### Finding the pressure that gives Co7Cu2Ag3 (P3m1) a chosen lattice parameter c

The aim is to find the pressure at which Co7Cu2Ag3 (P3m1) has a lattice parameter c of 25.2548 Å, within 0.0200 Å. The runs were made with EAM in LAMMPS. For this question the available settings are 0, 2.5, 5 and 10 GPa. No other values can be computed.

The result of the first run, at 0 GPa, is 25.5157 Å. It is known that pressure usually shortens the lattice parameters. As the value obtained so far is too high, the search moves to 2.5 GPa, and the result there is 25.3784 Å. A straight line through the last two runs reaches the target at about 4.8 GPa. The nearest available setting is 5 GPa, which gives 25.2511 Å. This is within the tolerance of the target, so the search ends after three runs.